At what pressure does the minimum direct gap of Na3CuI4 (R-3m) come to 1.966 eV, within 0.006 eV? To answer this, we carried out PBE calculations with the unnamed plane-wave code. Runs could be performed only at 0, 0.5, 1, 1.5 and 2 GPa.

At 0 GPa, the first calculation yields 1.750 eV. Because the first run was made at an extreme setting and its value came out too low, the search can move in one direction only. With 0.5 GPa, the result is 1.821 eV. Fitting a straight line to the last two points gives an estimate of about 1.52 GPa. The next run is at the nearest available setting, 1.5 GPa, and gives 1.952 eV. The last step went in the right direction but not far enough, so the next run goes further, to 2 GPa. It gives 1.966 eV. This value is close enough to the target of 1.966 eV, and no further runs are needed.